Searching for a wanted volume per atom across crystals that contain titanium

Our goal is a crystal with a volume per atom of 15.0 Å³, within 0.5 Å³, chosen from 14 crystals that contain titanium. The calculations use PBE in VASP 6.6.1, and we run them for one candidate at a time.

Before we start, it helps to look at the known mean atomic mass of each candidate, listed below.

```
candidate	mean atomic mass (u)
Ba2TiCrO6 (P4/mmm)	47.1
TiC (P3m1)	29.9
Sr4Ti2NbSnO12 (I4/mmm)	42.5
TiNbV2O8 (Cmm2)	30.9
TiHgSbN (P3m1)	96.1
SrTiN2 (P4/nmm)	40.9
Ti2SnPbO6 (P4/mmm)	51.8
ZrHfTiO6 (P3m1)	46.0
TiSi5C6 (R3)	21.7
TiMoN2 (Imm2)	43.0
Cs3TiF7 (P4/mbm)	52.7
HfTiSi2O8 (Cmmm)	34.2
Ti2NiRu (P4/mmm)	63.9
Ti2HgC2 (P4mm)	64.1
```

When we choose among the candidates, a pattern from earlier results helps. In crystals that contain titanium, those with a higher mean atomic mass mostly also have a larger volume per atom.

1. We start with TiSi5C6, whose volume per atom comes out as 10.9 Å³.
2. Too low, so next comes SrTiN2 with a higher mean atomic mass of 40.9 u, giving 14.7 Å³.

This lies close enough to 15.0 Å³, so the search ends with this crystal after two runs.